This search looks for the pressure giving Y4MgScOs2 (R-3m) a lattice parameter a of 4.9326 Å, with a tolerance of 0.0040 Å. Each run is a PBE calculation in VASP 6.6.1. Runs can only be done at 0, 1.5, 3 and 4.5 GPa. Nothing in between is available.

First run at 3 GPa: 4.9591 Å.

4.5 GPa was chosen next because pressure usually shortens the lattice parameters and the last value was too high. It comes out at 4.9349 Å. 4.5 GPa gives 4.9349 Å, close enough to 4.9326 Å. Search closed after two runs.